The search covers 16 crystals of space group Imm2 that contain arsenic. Lattice thermal conductivity at 300 K is calculated successively with PBEsol in the unnamed plane-wave code until a value within 1.00 W/(m K) of 10.22 W/(m K) is found. The candidates and their known mean atomic mass:

```
candidate,mean atomic mass (u)
In3Sb2As,110.48
Ga5Sb2As3,81.69
Ga2InAs3,79.84
In5As4P,90.48
Al2Ga3As5,63.77
In5SbAs4,99.55
Ga5AsP4,54.74
AlGaInAs3,72.72
Ga2In3As5,85.85
Ga3Sb2As,87.94
In5AsP4,77.29
GaIn4As2P3,77.18
In5Sb2As3,104.24
Ga5Sb3As2,86.37
Al5As4P,46.56
In5Sb3As2,108.92
```

Trend used for selection, valid for crystals of space group Imm2 that contain arsenic: a higher mean atomic mass usually goes with a lower lattice thermal conductivity at 300 K, according to earlier results.

For Ga5Sb3As2, the first candidate, the calculation gives 16.98 W/(m K).

Too high. Next candidate with a higher mean atomic mass: In5SbAs4 (99.55 u), result 11.06 W/(m K).

This is the crystal being searched for, and the search ends.